Search among films that contain gallium for a specified ionisation energy

A crystal with an ionisation energy of 7.01 eV, within 0.02 eV, was searched for among 8 films that contain gallium. To this end, the ionisation energy was computed with GPAW 26.7.0, using r2SCAN+D3(BJ), for one candidate at a time. The structures used here were obtained from a preceding relaxation with r2SCAN.

The following table lists the candidates together with their band gap, taken from earlier calculations.

| candidate | crystal structure | film | band gap (eV) |
|---|---|---|---|
| AlGa4As5(010) | Cm | 6.0 Å | 0.6 |
| AlGa2SbAs2(100) | I-4m2 | 8.2 Å | 1.0 |
| Ga2Te5(100) | I4/m | 11.8 Å | 1.2 |
| AlGaInP3(010) | Cm | 7.9 Å | 1.7 |
| Ga2O3(0001) | R-3c | 11.2 Å | 3.5 |
| GaInAs2(11-20) | R3m | 4.2 Å | 1.9 |
| AlGa2As2P(010) | Imm2 | 7.9 Å | 1.4 |
| AlGaPN(11-20) | P3m1 | 8.7 Å | 1.1 |

The choice of the next candidate was based on earlier results for films that contain gallium, according to which a larger band gap is mostly accompanied by a higher ionisation energy.

The calculation for AlGaInP3(010), chosen as the first candidate, yielded 5.73 eV. Since the value fell short of the target, Ga2O3(0001), with a larger band gap of 3.5 eV, was calculated next, yielding 7.01 eV. Agreement within the tolerance was thereby obtained, and the search among the crystals was ended after two runs.